# The effective hole mass of crystals that contain phosphorus and a search for a target value

I have 11 crystals that contain phosphorus to choose from and want one with an effective hole mass of 0.395 mₑ, within 0.007 mₑ. The effective hole mass is calculated with LDA in CP2K, candidate by candidate. For the structures themselves I relied on a prior relaxation with r2SCAN.

I start from the minimum direct gap of each candidate, known from earlier calculations:

```
candidate    structure  minimum direct gap (eV)
Al5As4P            R3m                    1.939
Al7GaP8             Pm                    1.762
Al3GaInP5          R3m                    1.159
Al6Sb5P           Pmm2                    0.669
AlGa2In2P5         R3m                    0.574
Al2Ga2InP5        Imm2                    1.332
Ga5As2P3            C2                    1.012
GaIn5P6          P-4m2                    0.416
Ga2In3P5            C2                    0.723
Al3GaP4             Cc                    1.508
Al2Ga4As3P3       P3m1                    0.670
```

Among crystals that contain phosphorus, a larger minimum direct gap mostly goes with a larger effective hole mass, as earlier results show. This tells me which candidate to try.

I begin the search with Al2Ga2InP5 and obtain an effective hole mass of 0.262 mₑ. The value falls short of the target, so I move to Al7GaP8, whose minimum direct gap of 1.762 eV is larger. The calculation gives 0.397 mₑ. So this is the crystal the search was after, and I stop here.